Identification of a crystal of prescribed band gap among crystals of space group Immm that contain oxygen

A band gap of 1.78 eV, within 0.10 eV, was sought among 9 crystals of space group Immm that contain oxygen by calculating one candidate at a time with PBE in the unnamed code. The volume per atom of each candidate, as known from earlier calculations, is listed in the following table.

```
candidate,volume per atom (Å³)
Hf2Pd2Se2Br2O3,22.59
Hf3SiO8,11.60
Ti3SnO8,11.14
Cs2O2,27.55
TiSn3O8,12.11
BaZrO3,16.94
Mg3Zn2O5,9.84
SiO2,11.51
GeSn3O8,11.87
```

Among crystals of space group Immm that contain oxygen, a larger volume per atom has been found in earlier results to go mostly with a smaller band gap, and the choice of candidates was guided accordingly.

For GeSn3O8, the first candidate, the calculation gave 0.67 eV. Too low a result led to the choice of a crystal with a smaller volume per atom, namely Mg3Zn2O5 (9.84 Å³), which yielded 2.53 eV. By a linear estimate from the two latest results, the target corresponds to a volume per atom of about 10.66 Å³. The closest remaining candidate, Ti3SnO8 at 11.14 Å³, yielded 1.71 eV. This crystal was therefore identified as the one sought, after three runs.